The question was at which biaxial strain in the (100) plane the volume per atom of Hf2Nb3 (Fmmm) reached 19.16 Å³, within 0.01 Å³. We answered it with PBEsol calculations in CP2K 2026.2. Runs were possible only at -0.75, 0, +0.75 and +1.5 %.

The search began at 0 %, which gave 19.06 Å³. The current value was too low. The next step followed from the fact that stretching a crystal usually gives it more volume. We chose +1.5 %. It gave 19.26 Å³.

A straight line through the last two runs reached the target at about +0.75 %. The nearest available setting was +0.75 %. It gave 19.16 Å³. The result was close enough to the target of 19.16 Å³. The search ended after three runs.